The task is to identify which of 10 crystals that contain selenium reaches a Fermi velocity of 4.4 ×10⁵ m/s within 0.3 ×10⁵ m/s. Calculations with vdW-DF-C09 in SIESTA 5.4.2 treat one candidate at a time.

Earlier calculations provide the mean nearest-neighbour distance for all candidates. These values are collected below.

| candidate | structure | mean nearest-neighbour distance (Å) |
|---|---|---|
| GaSe | zinc blende | 2.6677 |
| GaHgSe2 | R-3m | 2.7600 |
| TiSe2 | CdI2 type | 2.5496 |
| CdSe | rock salt | 2.8264 |
| SnSeS | R3m | 2.7389 |
| NbSeS | R3m | 2.5155 |
| ScSe | rock salt | 2.7131 |
| GaSe | rock salt | 2.7525 |
| ZrTeSe | P3m1 | 2.7563 |
| CoSe | NiAs type | 2.4526 |

Earlier results for crystals that contain selenium show that those with a larger mean nearest-neighbour distance mostly have a higher Fermi velocity. This guides the choice of candidates.

The first candidate is CoSe, with a Fermi velocity of 3.0 ×10⁵ m/s. To raise the value, the next candidate is NbSeS, with a larger mean nearest-neighbour distance of 2.5155 Å. Its result is 2.2 ×10⁵ m/s. With NbSeS, the result moved away from the target. The mean nearest-neighbour distance is therefore not all that counts, and further candidates are needed. Because the result is too low, TiSe2 is calculated next. Its mean nearest-neighbour distance of 2.5496 Å is larger, and it yields 4.0 ×10⁵ m/s. Too low a value calls for a larger mean nearest-neighbour distance, so GaSe (zinc blende) (2.6677 Å) follows. It gives 4.4 ×10⁵ m/s. This is the crystal that was looked for, and the search ends.